**Choosing among crystals of two elements by longitudinal speed of sound**

We search 12 crystals of two elements for a longitudinal speed of sound of 3.440 km/s, with a tolerance of 0.100 km/s, calculating one candidate at a time with r2SCAN in the unnamed code.

For each candidate the volume per atom is known from earlier work, and the values are shown below.

| candidate | structure | volume per atom (Å³) |
|---|---|---|
| BaO | NiAs type | 20.5 |
| TaO | Pm-3m | 12.4 |
| ThSc | P4/mmm | 28.5 |
| IrW | Pmma | 14.9 |
| InAg3 | Cu3Au type | 18.4 |
| Zr3Al | Pm-3n | 21.3 |
| ScCd | CsCl type | 21.8 |
| GaSb | zinc blende | 28.8 |
| AuSn | NiAs type | 23.0 |
| Cr3Ge2 | P-6m2 | 13.7 |
| SiC | zinc blende | 10.3 |
| SnAs | rock salt | 23.7 |

For crystals of two elements, previous calculations suggest that as the volume per atom rises, the longitudinal speed of sound tends to fall. We choose the next candidate on that basis. The first candidate is Cr3Ge2, whose longitudinal speed of sound comes out at 6.316 km/s. The value lies above the target, and the next choice is therefore BaO, with a larger volume per atom of 20.5 Å³. Its result is 4.291 km/s. From a straight line through the two most recent results, we need a volume per atom of about 23.4 Å³. SnAs, with 23.7 Å³, is the closest of the remaining candidates and gives 4.231 km/s. The result is above the target, so we move to a crystal with a larger volume per atom. We choose ThSc (28.5 Å³), which gives 3.426 km/s. This crystal meets the requirement, so no further candidates need to be checked.